# The biaxial strain in the (001) plane at which Zn2Al5 (C2/m) reaches a set strain normal to the plane

At which biaxial strain in the (001) plane does the strain normal to the plane of Zn2Al5 (C2/m) come to 1.5 %, within 0.3 %? The search answers this with r2SCAN calculations in the unnamed plane-wave code. Calculations are available only at -3, -1.5, +1.5 and +3 %.

The starting point is -3 %. There the value is 4.6 %. A result that is too high calls for a change of setting. The change is chosen because a crystal that is stretched in a plane usually gets thinner across it. -1.5 % is taken next. It yields 1.6 %. This meets the target. At -1.5 % the value is 1.6 %. The search took two runs.